## Screening single layers for a target ionisation energy

This search looks among 13 single layers for an ionisation energy of 7.09 eV within 0.10 eV. Candidates are taken one by one, and each is calculated with PBE0@PBE in GPAW. The structures were not relaxed with the method used for these calculations. They come from an earlier relaxation with PBE+D3(BJ). From earlier calculations we already know the band gap of every candidate, as the following table shows.

```
candidate   band gap (eV)
AlCl3                 7.8
LiBiBr2Cl2            4.6
AlOF                  8.2
Ge2AsP                2.8
ZrMo2O8               5.8
AuBr                  3.6
ZrHfSe2S2             2.1
BaSnF4                5.9
ZrS2                  2.8
Na2SnH6O6             6.4
Sb2S3                 2.4
CdMoTeO6              5.5
MgCl2                 8.2
```

Among single layers, a larger band gap has mostly gone with a higher ionisation energy in earlier results. This guides which candidate to try next.

1. We start with Sb2S3, which gives 6.07 eV.
2. The result lies below the target, so we pick AuBr, whose band gap of 3.6 eV is larger. Its result is 6.31 eV.
3. From a straight line through the two most recent results, the target corresponds to a band gap of about 7.5 eV. The closest remaining crystal is AlCl3 (7.8 eV), with a result of 9.28 eV.
4. A linear estimate from the last two results places the target near a band gap of 4.7 eV. The nearest remaining candidate is LiBiBr2Cl2 (4.6 eV), which yields 7.66 eV.

The outcome of this search is negative. Based on the results in hand and on the rule that steered the choice of candidates, we expected the right crystal to have a band gap somewhere between 3.6 eV and 4.6 eV. The remaining candidates all lie outside that range, so no further run was set up. Of the crystals computed, LiBiBr2Cl2 gave the nearest value, 7.66 eV.